We searched for the pressure that gave WGe2 (Fm-3m) a shortest interatomic distance of 2.642 Å, within 0.002 Å. The calculations used PBE in the unnamed code. We could run the calculations at -2, -1, 0, 0.3, 0.7, 1.5, 3, 5, 7.5 and 10 GPa and at no other settings.

First we tried 0 GPa. That gave 2.653 Å.

So far the result was too high. It is known that pressure usually brings the atoms closer together. That pointed to 3 GPa as the next setting. The run gave 2.632 Å.

We drew a straight line through the last two results. It hit the target near 1.57 GPa. We ran the closest setting, 1.5 GPa, and got 2.642 Å.

The target of 2.642 Å was met at 1.5 GPa, with 2.642 Å. That took three runs.